## Finding the share of Si replaced by Al at which ScNbSi (Fmmm) reaches a given distance to the site's neighbours

The task is to find the share of Si replaced by Al that brings the distance to the site's neighbours of ScNbSi (Fmmm) to 2.7238 Å, within 0.0010 Å. Each run is a calculation with PET-OMAD-S in UPET. Runs are possible at 0, 8.33, 12.5 and 25 %, and at no other setting.

We begin at 25 %. The result is 2.7354 Å. The value from the first run is too high. That run used the outermost setting, so nothing lies further in that direction. We therefore turn to 8.33 %, and obtain 2.7200 Å.

A linear estimate from the last two results points to about 12.4 %. We take the closest setting, 12.5 %, and obtain 2.7232 Å. That value falls within the tolerance, and the search stops here.